Density among crystals that contain germanium

This entry seeks, among 14 crystals that contain germanium, one with a density of 4.3 g/cm³, within 0.2 g/cm³. The density is calculated for one candidate at a time with r2SCAN in GPAW 26.7.0.

Each candidate's mean atomic mass, known beforehand, is given in the following table.

```
candidate              mean atomic mass (u)
Si2Ge3Sn (Cc)                            65
TiSiGeO6 (P2)                            27
SiGe4Sn3 (P3m1)                          84
Hg2GeSnAs4 (I-4)                        112
Mg2AuGe (F-43m)                          80
Ge2PbTe2Se (P3m1)                       114
MgGeO3 (R-3c)                            29
AlAgGe (half-Heusler)                    69
Ge2Sn5C3 (P3m1)                          77
GeSn3O8 (Immm)                           46
SiGe3C2 (P3m1)                           45
CdGeN2 (I-42d)                           53
Ca2Ge (antifluorite)                     51
Zn2Ga5Ge (P3m1)                          69
```

The choice is guided by earlier results for crystals that contain germanium: those with a higher mean atomic mass mostly have a higher density. Starting with SiGe4Sn3 gives 5.2 g/cm³. Too high a value calls for a lower mean atomic mass. The candidate AlAgGe, with 69 u, is calculated next and gives 5.9 g/cm³. The rule of thumb fails for AlAgGe, whose result moved away from the target. The search continues with this in mind, as mean atomic mass is not all that matters. With the result too high, SiGe3C2 is chosen for its lower mean atomic mass of 45 u. It returns 4.5 g/cm³. This crystal matches the target of 4.3 g/cm³ and is the one that was looked for. The search ends after three runs.